The question here is at which biaxial strain in the (001) plane the volume per atom of Ni2PdPtGe4 (Pm) reaches 14.92 Å³, within 0.01 Å³. I answered it with PBEsol calculations in GPAW 26.7.0. We were limited to runs at 0, +0.75, +1.5 and +2.25 %.

A first run is made at +0.75 %. It gives 14.75 Å³. So far the result is too low. Since stretching a crystal usually gives it more volume, the next setting should be +1.5 %. The run with +1.5 % gives 14.83 Å³. I drew a straight line through the last two results. It meets the target at about +2.34 %. The nearest setting is +2.25 %, which gives 14.92 Å³. This is within the tolerance. The search is complete.